Which of 12 crystals of two elements has a lattice thermal conductivity at 300 K of 28.3 W/(m K), within 2.0 W/(m K)? The lattice thermal conductivity at 300 K is calculated one candidate at a time with PET-OMAD-S in UPET 0.3.1.

The table below lists the Debye temperature of each candidate from earlier calculations.

```
candidate    structure  elastic Debye temperature (K)
CdTe          wurtzite                            155
SnC        zinc blende                            450
CdF2          fluorite                            301
FeS2              Pnnm                            695
GeO2            rutile                            715
SiSe2            I-42d                            215
GeSe               R3m                            253
CaF2          fluorite                            511
GaAs          wurtzite                            308
MgTe2             Pa-3                            227
RuP2              Pnnm                            582
SrF2          fluorite                            376
```

In earlier results for crystals of two elements, Debye temperature and lattice thermal conductivity at 300 K mostly rise together. We pick candidates with this in mind.

1. CdF2 is calculated first. The lattice thermal conductivity at 300 K is 3.5 W/(m K).
2. The result falls short of the target. We move to SnC, with a higher Debye temperature of 450 K, and get 137.1 W/(m K).
3. A linear estimate from the last two results gives a Debye temperature of about 329 K. The closest remaining candidate is GaAs (308 K), which gives 27.1 W/(m K).

That is within the tolerance, so this crystal is the one sought. The search took three runs.